Which of 11 crystals that contain molybdenum has a Young's modulus of 143 GPa, within 9 GPa? The Young's modulus is calculated for one candidate at a time with HSE06 in the unnamed code.

Earlier calculations provide the formation energy for every candidate, as given in the following table.

\begin{tabular}{lrr}
\hline
candidate & structure & formation energy (eV/atom) \\
\hline
TiNbMo2 & F-43m & -0.02 \\
NbCu6Mo & P4/mmm & 0.30 \\
AlRu3Mo2 & P4/mmm & -0.24 \\
MoP2 & Cmc2\_1 & -0.62 \\
WMoN2 & P3m1 & 0.01 \\
VMoGe4 & Cmme & -0.15 \\
Nb5WMo4 & P4/mmm & -0.12 \\
TaMo7 & P4/mmm & -0.07 \\
Al2W3Mo3 & R32 & -0.15 \\
MoP2 & C2/m & -0.58 \\
VMo & CsCl type & -0.15 \\
\hline
\end{tabular}

In earlier results for crystals that contain molybdenum, the formation energy and the Young's modulus mostly move in opposite directions, so that a higher formation energy tends to accompany a lower Young's modulus. This informs the choice of candidate.

1. Calculation begins with Al2W3Mo3, which gives 371 GPa.
2. Since the value exceeds the target, the next candidate has a higher formation energy. This is NbCu6Mo (0.30 eV/atom), which yields 147 GPa.

With this result inside the tolerance, the crystal is identified and the search stops.